Looking through crystals that contain sodium for a given minimum direct gap

Using PBE in GPAW, we calculate the minimum direct gap of 11 crystals that contain sodium one by one until a value of 3.517 eV, within 0.080 eV, is found. The atomic positions and cell shapes had already been relaxed with PBEsol before the present calculations.

The known values of the mean atomic mass for all candidates are collected in the table below.

| candidate | structure | mean atomic mass (u) |
|---|---|---|
| NaScHf2O6 | Pmm2 | 52.1 |
| NaClO4 | Cmcm | 20.4 |
| Na2HfMoO6 | R3 | 41.6 |
| NaTi2BiO6 | P4/mmm | 42.4 |
| NaCuO | I4/mmm | 34.2 |
| NaC | I4_1/acd | 17.5 |
| Na2YTe2F | Cmmm | 68.2 |
| CsNaPb2Br6 | P4/mmm | 105.0 |
| NaLaZr2O6 | P4/mmm | 44.0 |
| NaNbO3 | cubic perovskite | 32.8 |
| NaLi3H8N4 | C2 | 6.7 |

The search is guided by a trend seen in earlier results for crystals that contain sodium, namely that those with a higher mean atomic mass mostly have a smaller minimum direct gap.

For NaClO4, the first candidate, the calculation yields 6.009 eV. Since the value is too high, we choose NaScHf2O6, which has a higher mean atomic mass of 52.1 u. The calculation yields 3.481 eV. The result agrees with the target within the tolerance, so the search ends with this crystal.